### Search over thickness of a film with (110) faces for the target net spin moment per atom of TiCo (CsCl type)

Objective: find the thickness of a film with (110) faces at which the net spin moment per atom of TiCo (CsCl type) reaches 0.116 μB, within 0.008 μB. Method: vdW-DF2 calculations in SIESTA. The crystal structures were relaxed beforehand with a different method, PBE. The set of permitted settings is 6.3, 8.4, 10.5 and 12.7 Å. Runs outside this set are not possible.

Run 1 at 6.3 Å: 0.046 μB. Result of the first run, made at an extreme setting: too low. This leaves settings on one side only. 10.5 Å is run next and gives 0.162 μB. With the target between the results at 6.3 Å and 10.5 Å, the intermediate setting 8.4 Å is run next and gives 0.114 μB. This satisfies the tolerance, so no further runs are needed. Total: three runs.